# The biaxial strain in the (001) plane at which Ta5NbC6 (Pmmm) reaches the strain normal to the plane I was after

At which biaxial strain in the (001) plane does the strain normal to the plane of Ta5NbC6 (Pmmm) come to 2.977 %, within 0.400 %? I tried to answer this with CHGNet 0.3.0 calculations in the chgnet package. I could only run the calculations at -3, -1.5, +1.5 and +3 %, so the answer has to come from those settings.

I started at -1.5 % and got 2.100 %. So far the value was too low. It is well established that a crystal that is stretched in a plane usually gets thinner across it, so the next setting to try was -3 %, and it gave 4.038 %. Here the search comes up empty. The results for -3 % and -1.5 %, two neighbouring settings, lie on either side of the target of 2.977 %, but both fall outside the tolerance. -1.5 % is the closer, giving 2.100 %, and a straight line between the two reaches the target near -2.2 %.